The search concerns 10 crystals that contain lead. The aim is to find one with a maximum zone-centre phonon frequency without LO shift of 393.94 cm⁻¹ ± 10.00 cm⁻¹, calculating the candidates one at a time with r2SCAN in VASP. Listed below is the mean atomic mass, already available, for each candidate.

| candidate | mean atomic mass (u) |
|---|---|
| TiPbSO2 (P4/mmm) | 63.83 |
| Fe3Pb (Fm-3m) | 93.68 |
| Pb2TeSe (R-3m) | 155.24 |
| TiPbSeO2 (P4/mmm) | 73.21 |
| Ir3Pb2Se2 (R-3m) | 164.14 |
| Hg3PbTe4 (P-43m) | 164.92 |
| SnPbSeS (Pmm2) | 109.24 |
| SiPbAs2 (I-42d) | 96.28 |
| Pb4Se3S (Pm-3m) | 137.22 |
| TiPbTeO2 (P4/mmm) | 82.93 |

The choice is guided by earlier results for crystals that contain lead. In these, a higher mean atomic mass mostly accompanies a lower maximum zone-centre phonon frequency without LO shift.

The first candidate is Pb2TeSe. Its maximum zone-centre phonon frequency without LO shift comes out as 123.88 cm⁻¹. This is too low, so a crystal with a lower mean atomic mass is next: TiPbSeO2, with 73.21 u. It gives 370.54 cm⁻¹. A straight line through the two most recent points reaches the target at a mean atomic mass of roughly 65.43 u. The nearest candidate left is TiPbSO2, at 63.83 u, and its result is 392.96 cm⁻¹. The calculation for TiPbSO2 gives 392.96 cm⁻¹, which meets the target.